Looking for the share of Cu replaced by Co that gives AlCu4 (R-3m) a lattice parameter a of 4.562 Å (within 0.008 Å). Using PET-OMat-S in UPET. Settings are limited to 0, 12.5, 62.5, 75 and 100 %. Other values cannot be run.

At 75 % the value is 4.504 Å.

Too low. One run does not show which way to go. Second run at 12.5 %: 4.594 Å.

Between 12.5 % and 75 %, then. Ran 62.5 %. Result: 4.559 Å.

Target met. 62.5 % gives 4.559 Å. Total: three runs.